Using GPAW at the PBE level, I search 12 crystals of four elements for a longitudinal speed of sound of 4.590 km/s, with a tolerance of 0.100 km/s, calculating one candidate at a time.

The mean nearest-neighbour distance of each candidate is known from earlier calculations and is listed in the table below.

```
candidate     structure  mean nearest-neighbour distance (Å)
Rb2Na2PBr          P4mm                                 3.12
SrCaSn2O6         Fm-3m                                 2.21
Sr2HfGeO6         Fm-3m                                 2.12
Rb2KScH6          Fm-3m                                 2.31
Na2Li4CdCl8      I4/mmm                                 2.67
Cs2RbGaF6         Fm-3m                                 2.30
TiNiWMo           F-43m                                 2.68
Cd2Hg2SeS3         Pmm2                                 2.59
K2NaYF6           Fm-3m                                 2.37
LiGaSeS      I2_12_12_1                                 2.39
GaCd2CuS4         I-42m                                 2.40
CsKSnCl6          F-43m                                 2.75
```

I guide the selection by a trend seen in earlier results for crystals of four elements: a larger mean nearest-neighbour distance mostly comes with a lower longitudinal speed of sound.

Cd2Hg2SeS3 is calculated first and gives 3.405 km/s. Since the value is too low, the next candidate should have a smaller mean nearest-neighbour distance. I take K2NaYF6 (2.37 Å), which yields 4.536 km/s. The value agrees with 4.590 km/s within the tolerance, so this crystal is the answer to the search.